### The band gap of crystals that contain tin and the search for a target value

The aim is to find which of 12 crystals that contain tin has a band gap of 1.723 eV, within 0.100 eV. The band gap is calculated for one candidate at a time, with HSE06@PBE in GPAW 26.7.0. Before these calculations, all structures were relaxed with PBE.

The table below gives the known mean atomic mass for every candidate.

| candidate | structure | mean atomic mass (u) |
|---|---|---|
| SrCa3Hg2Sn2 | P-4m2 | 105.8 |
| GeSnO4 | P-42_1m | 42.6 |
| SiGeSn2O8 | C2/m | 38.8 |
| Zn2SiSnN4 | I-4 | 41.7 |
| CsSnICl2 | P4/mmm | 89.9 |
| SnPb4Te4Se | Imm2 | 153.7 |
| MgSnO2 | Ama2 | 43.8 |
| SnSeS | R3m | 76.6 |
| HfSnPb2O6 | R3m | 80.8 |
| ZrHf2Si4SnO16 | Immm | 39.0 |
| Si3Ge2Sn | Imm2 | 58.0 |
| MgCd2SnO4 | Pmm2 | 54.0 |

The choice of candidates rests on earlier results for crystals that contain tin. In these, the band gap is mostly smaller where the mean atomic mass is higher. The first calculation is for Si3Ge2Sn. It yields a band gap of 0.786 eV. A result that is too low calls for a lower mean atomic mass. The candidate SiGeSn2O8 has 38.8 u. It yields 2.891 eV. A straight line through the last two points indicates a mean atomic mass of about 49.5 u, and MgCd2SnO4, whose mean atomic mass of 54.0 u is the nearest among the rest, returns 1.514 eV. A straight line through the last two results puts the target at a mean atomic mass of about 51.7 u. Of the crystals left, MgSnO2 comes nearest (43.8 u) and gives 1.654 eV. The target was 1.723 eV, and this result lies within the tolerance. This crystal is therefore the one that was sought.